Finding the share of Te replaced by As that gives Li2Te (antifluorite) a chosen lattice parameter a

Below, the share of Te replaced by As is varied for Li2Te (antifluorite) until its lattice parameter a lies within 0.008 Å of 6.511 Å. The calculations were done in SevenNet with SevenNet-0. Calculations are available only at the following settings: 0, 6.25, 12.5 and 25 %.

Starting at 25 %, we obtain 6.336 Å. With the first run at the edge of the range and its value too low, there is just one direction left. We continue with 12.5 % and obtain 6.415 Å. The value moved toward the target, though not far enough. A run further on, at 6.25 %, gives 6.460 Å. We are closer but not yet there, so the next run goes further, to 0 %, and gives 6.506 Å. The target is reached at 0 %, where the value is 6.506 Å. That took four runs altogether.

For reference, all of these runs are collected in the following table, in the order they were carried out.

| share replaced (%) | a (Å) |
|---|---|
| 25 | 6.336 |
| 12.5 | 6.415 |
| 6.25 | 6.460 |
| 0 | 6.506 |